Pressure as a route to a target lattice parameter c in HfZnP2 (R3m)

The question here is the pressure at which HfZnP2 (R3m) attains a lattice parameter c of 19.3445 Å, within 0.0200 Å, and it is answered by calculations with PET-MAD-S 1.6 in UPET 0.3.1. Runs could be performed at 0, 1, 2 and 4 GPa and at no other settings.

To begin with, a run at 2 GPa gives 19.1542 Å.
Here the value was too low, and pressure usually shortens the lattice parameters. The next setting chosen on that basis was 0 GPa, giving 19.3536 Å.
Since this is within the tolerance of the target value, the search was complete after two runs.
By interpolation, the value would be exactly 19.3445 Å at about 0.09 GPa.